**Finding the pressure that gives V3Sn (P6_3/mmc) a target lattice parameter a**

The target here is a lattice parameter a of 5.54 Å for V3Sn (P6_3/mmc), accepted within 0.01 Å. Runs at different values of the pressure are calculated with PBEsol in Quantum ESPRESSO until one meets it. Runs are available only at the following settings: 0, 2, 4 and 8 GPa.

The starting point is 0 GPa, and the result there is 5.57 Å. So far the value is too high. It is known that pressure usually shortens the lattice parameters, and this points to 4 GPa as the next setting. The run there returns 5.52 Å. A straight line through the last two runs reaches the target at about 2.4 GPa. The nearest available setting is 2 GPa, which gives 5.55 Å. This value matches 5.54 Å within the tolerance, which ends the search.